Matching a set value of band gap in a screen of crystals of space group F-43m

The aim was to identify, among 15 crystals of space group F-43m, a crystal whose band gap equals 3.22 eV to within 0.20 eV. Calculations at the PBEsol level were run with SIESTA for one candidate at a time. The table below gives the formation energy of each candidate, as obtained in earlier calculations.

\begin{tabular}{lr}
\hline
candidate & formation energy (eV/atom) \\
\hline
HfSi5N8 & -1.2944 \\
MgSc4CdO8 & -3.2351 \\
CsRbTeI6 & -1.1356 \\
CaHfSnPbO6 & -2.4388 \\
KGaHg2 & -0.0762 \\
KAl2Ga & 0.2487 \\
MgZnAl4O8 & -2.8987 \\
Mn4FeCuO8 & -1.6438 \\
MnGa4FeO8 & -1.7706 \\
Si5CN8 & -0.8975 \\
Li2AuBi & -0.4352 \\
ZnCoRuSi & -0.3801 \\
LiTlGeF6 & -2.4392 \\
CsCaHfNbO6 & -2.9926 \\
Y4MgZnS8 & -1.9528 \\
\hline
\end{tabular}

In earlier results for crystals of space group F-43m, candidates with a higher formation energy mostly showed a smaller band gap. The search is directed accordingly. KGaHg2 was calculated first, yielding a band gap of 0.00 eV. A result below the target was obtained, so CaHfSnPbO6 was selected, having a lower formation energy of −2.4388 eV/atom. The calculation gave 3.26 eV. The search was concluded with CaHfSnPbO6, whose value of 3.26 eV meets the target of 3.22 eV. Altogether, two runs were needed.